Biaxial strain in the (0001) plane as a route to a target density in SiC (P6_3mc)

This search looks for the biaxial strain in the (0001) plane at which the density of SiC (P6_3mc) equals 3.090 g/cm³, to within 0.007 g/cm³. All runs are done with PBEsol in Quantum ESPRESSO. The search is limited to the settings 0, +0.8, +1.6 and +2.4 %, since runs are possible there and nowhere else.

The first setting is +0.8 %, and it gives 3.177 g/cm³. So far the result is too high. It is known that stretching a crystal usually lowers its density. This points to +1.6 % as the next setting, which gives 3.133 g/cm³. A linear estimate from the last two runs points to about +2.38 %. The closest setting on offer is +2.4 %. It gives 3.089 g/cm³. This result is close enough to the target, so no further run is needed.

The runs above are gathered in one table, in the order of calculation.

```
strain (%)  density (g/cm³)
0.8                   3.177
1.6                   3.133
2.4                   3.089
```